Using GPAW and LDA, we sought the biaxial strain in the (0001) plane at which the minimum direct gap of AlGa5N6 (P3m1) comes to 2.287 eV, with a tolerance of 0.010 eV. Prior to these runs, each structure was relaxed with PBEsol. The calculations are limited to 0, +0.8, +1.6 and +2.4 %.

The run at 0 % comes first and gives 2.331 eV. With the first run at an extreme setting and its value too high, the search can only continue to one side. +0.8 % gives 2.287 eV. That matches 2.287 eV within tolerance, so the search stops here, after two runs.